For Mg2SiO4 (P-3m1) I wanted the biaxial strain in the (10-10) plane at which the volume per atom reaches 10.787 Å³, within 0.030 Å³. I searched for it with rigid-ion Morse calculations in LAMMPS 22 Jul 2025. Runs can be done at -3, -1.5, 0, +1.5 and +3 % and at no other setting.

I began with a run at -1.5 % and got 10.624 Å³. At this point the result was too low. It is known that stretching a crystal usually gives it more volume, and that told me which side to search on. The next setting was 0 %, with a result of 10.770 Å³. Since this lies within the tolerance, no further runs were needed. The search took two runs in total.